We look for the strain along [1-100] under uniaxial stress that brings the volume per atom of SnS2 (R-3m) to 21.788 Å³, with a tolerance of 0.020 Å³, using HSE06+D3(BJ) calculations in the unnamed code. The runs are restricted to 0, +1.5, +3 and +4.5 %, and no other settings can be used.

Starting at +4.5 %, we obtain 22.238 Å³. The current value is too high, and stretching a crystal usually gives it more volume. This points towards +3 %, where the result is 22.088 Å³. A linear estimate from the last two runs puts the target at about 0.0 %. The nearest setting we can use is 0 %, giving 21.785 Å³. As this falls within the tolerance, we stop the search, having made three runs in total.